At what pressure does the lattice parameter c of Cd2TeO (P3m1) come to 7.034 Å? A result within 0.002 Å is accepted, and each run is made with PBE in Quantum ESPRESSO 7.5. The settings at which a calculation may be performed are restricted to 0, 1, 2 and 4 GPa.

At 0 GPa, the calculation yields 7.050 Å. The next setting is fixed by the observation that pressure usually shortens the lattice parameters. As the present value is too high, the run is made at 2 GPa. It gives 7.019 Å. A straight line through the last two runs reaches the target at about 1.0 GPa. The nearest available setting is 1 GPa, which gives 7.033 Å. This value is accepted, as it lies within the tolerance of the target.